**A survey of films that contain oxygen in search of a wanted ionisation energy**

Suppose we need a crystal with an ionisation energy of 5.1 eV, within 0.1 eV, from a set of 9 films that contain oxygen. Calculations with PBE+D4 in CP2K 2026.2 are done for one candidate after another. Earlier calculations provide the mean nearest-neighbour distance of each candidate, and we list these values here.

| candidate | crystal structure | film | mean nearest-neighbour distance (Å) |
|---|---|---|---|
| KBrO3(11-20) | R3m | 5.9 Å | 1.9153 |
| Bi2SeO2(101) | I4/mmm | 3.7 Å | 2.3100 |
| MgO(11-20) | P6_3/mmc | 5.2 Å | 2.0012 |
| Bi2TeO2(101) | I4/mmm | 11.5 Å | 2.4457 |
| ZnO(10-10) | – | 8 Å, O at the surface | 1.9186 |
| SiO2(001) | rutile | 4.0 Å | 1.6572 |
| CaSO4(110) | F-43m | 6.0 Å | 1.6209 |
| Li2In2S3O(11-20) | – | 8 Å, O at the surface | 2.2102 |
| Al2O3(0001) | R-3c | 8.7 Å | 1.7966 |

Earlier results for films that contain oxygen show that those with a larger mean nearest-neighbour distance mostly have a lower ionisation energy. This guides the choice of the next candidate.

1. For Al2O3(0001), the first candidate, the result is 6.6 eV.
2. Since the result is too high, we move to Li2In2S3O(11-20), whose mean nearest-neighbour distance of 2.2102 Å is larger. Its result is 5.8 eV.
3. The value lies above the target, so the next candidate should have a larger mean nearest-neighbour distance. We choose Bi2TeO2(101) (2.4457 Å) and obtain 4.0 eV.
4. The last two results, taken along a straight line, point to a mean nearest-neighbour distance of about 2.3018 Å. Among those left, Bi2SeO2(101) with 2.3100 Å is nearest, and it gives 5.1 eV.

It matches the target of 5.1 eV, and the search stops with this crystal.